Among 11 crystals that contain phosphorus, a crystal is sought with a phonon-limited resistivity at 300 K of 27.6 μΩ cm, within a tolerance of 2.0 μΩ cm. The phonon-limited resistivity at 300 K of each candidate is calculated in turn with r2SCAN, using the unnamed plane-wave code. The Drude plasma energy of each candidate is known from earlier calculations and is listed below.

```
candidate,structure,Drude plasma energy (eV)
Mo2P3,P-6m2,2.70
Al2SbP,R-3m,6.41
VP,NiAs type,3.11
WP2,C2/m,2.88
Co2P,antifluorite,5.98
Mo2SiP,P-6m2,4.44
W2P3,P-6m2,3.07
Ir2P,antifluorite,7.93
Sr2NiCuP2,P-6m2,3.39
TaSiP,P4/nmm,2.61
TiP,NiAs type,3.97
```

In earlier results for crystals that contain phosphorus, the Drude plasma energy and the phonon-limited resistivity at 300 K mostly move in opposite directions, those with a higher Drude plasma energy having a lower phonon-limited resistivity at 300 K. This serves as a guide to the choice.

1. TaSiP is calculated first and gives 43.1 μΩ cm.
2. Being too high, this value points to a crystal with a higher Drude plasma energy. TiP, with 3.97 eV, is calculated next and gives 27.3 μΩ cm.

The result matches the target of 27.6 μΩ cm, so this crystal is the one sought.